Finding the biaxial strain in the (010) plane that gives GaIn3As2P2 (Cm) the right density

Calculations with PBE in VASP 6.6.1 are used to track down the biaxial strain in the (010) plane at which the density of GaIn3As2P2 (Cm) comes to 4.806 g/cm³, allowing a margin of 0.010 g/cm³. Runs are available at -1.6, -0.8, 0, +0.8 and +1.6 % and at no other settings.

A first calculation at 0 % yields 4.910 g/cm³. It is known that stretching a crystal usually lowers its density. Since the value found so far is too high, the search shifts accordingly to +0.8 %, where the result is 4.856 g/cm³. On a linear estimate, the target lies at about +1.54 %. The nearest setting that can be used is +1.6 %, and it gives 4.802 g/cm³. That is within the tolerance, so the search ends there, after three runs.